Using LDA+U in Quantum ESPRESSO, we calculate the band gap of 10 crystals that contain zinc one by one until one reaches 4.40 eV, within 0.08 eV. Each candidate's mean atomic mass is known from the start and appears in the following table.

<table>
<tr><th>candidate</th><th>mean atomic mass (u)</th></tr>
<tr><td>Zn2SiO4 (spinel)</td><td>32</td></tr>
<tr><td>MgZn3O4 (Pm)</td><td>36</td></tr>
<tr><td>MgZn3Se4 (P3m1)</td><td>67</td></tr>
<tr><td>MgZnO2 (R-3m)</td><td>30</td></tr>
<tr><td>Zn4SeS3 (P3m1)</td><td>55</td></tr>
<tr><td>MgZnO2 (P4/mmm)</td><td>30</td></tr>
<tr><td>MgZn3S4 (P3m1)</td><td>44</td></tr>
<tr><td>ZnGeO2 (Cmmm)</td><td>43</td></tr>
<tr><td>ZnO (wurtzite)</td><td>41</td></tr>
<tr><td>ZnAl2O4 (spinel)</td><td>26</td></tr>
</table>

To choose among the candidates, we use what earlier results for crystals that contain zinc show: a higher mean atomic mass mostly comes with a smaller band gap.

1. First calculated is Zn4SeS3, and the result is 1.68 eV.
2. The value is too low. A lower mean atomic mass should help, so ZnAl2O4 (26 u) is next. Its result is 4.40 eV.

This crystal meets the target of 4.40 eV, and the search stops after two runs.